The question considered is which biaxial strain in the (100) plane brings the mean nearest-neighbour distance of La2CuRuSb4 (P-4m2) to 2.942 Å, with a tolerance of 0.001 Å. It is answered by MACE-MPA-0 calculations in MACE. Results exist for the settings -1, -0.5, 0, +0.5 and +1 % only. Intermediate settings were not computed.

The search begins at -0.5 %, where the result is 2.946 Å.

As stretching a crystal usually moves its atoms apart, and the value obtained so far was too high, the search continued with -1 %. The result was 2.943 Å.

This value lies within the tolerance of the target, and the search stops after two runs.